Calculations with G0W0@PBE in ABINIT were run for HfS2 (CdI2 type) to find the biaxial strain in the (0001) plane giving a band gap of 2.02 eV, within 0.02 eV. The geometries came from an earlier relaxation with PBE+D3(BJ). Only the settings -1.5, 0, +1.5 and +3 % were accessible to the calculations.

We started at 0 %, which gave 1.81 eV. This came out too low, but one run alone did not show the direction, so a second run followed at +1.5 %, giving 1.93 eV. The last two runs, joined by a straight line, pointed to about +2.6 %. The next run was therefore made at +3 %, the nearest available setting, and gave 2.03 eV. This was close enough to the target, and we stopped the search at that point.